Adjusting the biaxial strain in the (100) plane until HfWO5 (Pmn2_1) has the required band gap

The question is which biaxial strain in the (100) plane gives HfWO5 (Pmn2_1) a band gap of 1.123 eV, to within 0.010 eV. I answered it with r2SCAN calculations in VASP 6.6.1. Runs are only available at -1, 0, +1 and +2 %.

The first run, at +2 %, gives 1.360 eV. The value from the first run, at the edge of the available settings, is too high. That leaves one direction only, and 0 % gives 1.251 eV. Right direction, but not far enough, so next is −1 %: 1.129 eV. That is close enough, so the search stops after three runs.